Calculations at the rVV10 level in the unnamed code were used to locate the thickness of a film with (100) faces at which Ga2InAs3 (I-4m2) attains an ionisation energy of 4.891 eV, to within 0.010 eV. Runs can be carried out only at 4.2, 6.2, 8.3 and 10.4 Å, with no intermediate settings.

Starting at 4.2 Å, we obtain 5.113 eV. With the first run placed at one end of the range of settings and its result too high, all remaining candidates lie on a single side. Among them, 8.3 Å comes next, and it gives 4.929 eV. The last step went in the right direction but not far enough, so we continued further to 10.4 Å, which gives 4.889 eV. With this result inside the tolerance, the search stops, having taken three runs in total.